The task is to find the biaxial strain in the (11-20) plane at which ZnCd3Se2S2 (R3m) has an in-plane stress of 3.461 GPa, to within 0.400 GPa, using calculations with Stillinger-Weber in LAMMPS. Keep in mind that runs are available only at -3, -1.5, +1.5 and +3 %, so the answer has to be one of these values.

The first calculation, at −3 %, yields −4.232 GPa. Since the value is too low and more stretching needs more tensile stress, there is no need to test settings on the other side. The next run, at −1.5 %, produces −2.052 GPa.

We are closer now, but not yet there, so we continue in the same direction to +1.5 % and obtain 1.825 GPa. Fitting a straight line through the last two runs, we expect the target at about +2.8 %, so the next run is at +3 %, the nearest possible setting. It gives 3.428 GPa. That is close enough to the target of 3.461 GPa, and the search stops after four runs.

The following table gathers the runs just described, keeping the order in which they were done.

| strain (%) | in-plane stress (GPa) |
|---|---|
| −3 | −4.232 |
| −1.5 | −2.052 |
| 1.5 | 1.825 |
| 3 | 3.428 |